Matching a required formation energy within crystals of two elements

Which of 12 crystals of two elements has a formation energy of −1.838 eV/atom, within 0.060 eV/atom? We calculate the formation energy one candidate at a time with PBE+D3(BJ) in the unnamed code.

The mean atomic mass of each candidate is already known and listed below.

```
candidate,structure,mean atomic mass (u)
CaO,CsCl type,28.04
Sr2Sb,I4/mmm,99.00
RhAl,CsCl type,64.95
RuAl,CsCl type,64.03
NaCl,zinc blende,29.22
InSb,Cmcm,118.29
CsH,rock salt,66.96
NiAl,CsCl type,42.84
Rh2Ge,Pnma,92.82
SnS,Cmcm,75.38
PbSe,Cmcm,143.09
IrAl,CsCl type,109.60
```

Prior data on crystals of two elements link a higher mean atomic mass with a higher formation energy in most cases. This relation directs the search.

1. The search begins with RhAl. Its calculated formation energy is −1.117 eV/atom.
2. To lower the result, the search moves to a lower mean atomic mass with CaO (28.04 u), which gives −2.642 eV/atom.
3. From a straight line through the latest two points, the target corresponds to a mean atomic mass of about 47.50 u. We calculate NiAl (42.84 u), the closest match, and obtain −0.692 eV/atom.
4. The last two results, joined by a straight line, point to a mean atomic mass of roughly 34.14 u. NaCl, with 29.22 u, is nearest among those left and returns −1.847 eV/atom.

No further candidates need to be examined, since this crystal meets the tolerance.